## Finding the pressure at which Ba2NbBiO6 (P4/mmm) has the density we want

Which pressure brings the density of Ba2NbBiO6 (P4/mmm) to 7.28 g/cm³? We accept anything within 0.03 g/cm³. To find out, we run MACE-MPA-0 in MACE. The catch is that runs exist for 0, 2.5, 5, 7.5 and 10 GPa and for nothing in between.

The first run is at 0 GPa. It gives 6.82 g/cm³. Right now we are too low. From physics, pressure raises the density. So the next run should use 2.5 GPa. That run gives 6.98 g/cm³. A linear estimate from the last two points puts the target near 7.2 GPa. We run at 7.5 GPa, the closest available setting. That gives 7.26 g/cm³. That result falls inside the tolerance. The search ends here, with three runs in total.